### Matching a required effective electron mass within crystals of four elements

Among 11 crystals of four elements, the aim is to find one whose effective electron mass equals 1.201 mₑ to within 0.040 mₑ. Candidates are calculated one after another with PBE+D3(BJ) in VASP 6.6.1.

Earlier calculations provide the minimum direct gap for all candidates. These values are collected below.

```json
[
  {"candidate": "GaB3AsN3", "structure": "Pmm2", "minimum direct gap (eV)": 0.74},
  {"candidate": "AgAsNF", "structure": "R3m", "minimum direct gap (eV)": 1.43},
  {"candidate": "Sc2AlB3N6", "structure": "P-6", "minimum direct gap (eV)": 1.75},
  {"candidate": "LiGeH3O3", "structure": "Pna2_1", "minimum direct gap (eV)": 3.95},
  {"candidate": "ZrHfGe2O8", "structure": "Pmm2", "minimum direct gap (eV)": 1.08},
  {"candidate": "WMoTe2Se2", "structure": "Imm2", "minimum direct gap (eV)": 0.92},
  {"candidate": "In6Te3Se2S", "structure": "Cm", "minimum direct gap (eV)": 0.76},
  {"candidate": "Nb2BiSbCl16", "structure": "C2", "minimum direct gap (eV)": 1.58},
  {"candidate": "Ga6Te2Se3S", "structure": "Cm", "minimum direct gap (eV)": 0.64},
  {"candidate": "Al2PBrCl2", "structure": "P2/m", "minimum direct gap (eV)": 1.93},
  {"candidate": "Sb2AsI2Cl", "structure": "Pmc2_1", "minimum direct gap (eV)": 0.65}
]
```

Among crystals of four elements, a larger minimum direct gap mostly goes with a larger effective electron mass, according to earlier results. The search makes use of this. The first candidate is Sb2AsI2Cl, with an effective electron mass of 0.456 mₑ. Too low a value calls for a larger minimum direct gap, so Sc2AlB3N6 (1.75 eV) follows. It gives 1.227 mₑ. This is the crystal that was looked for, and the search ends.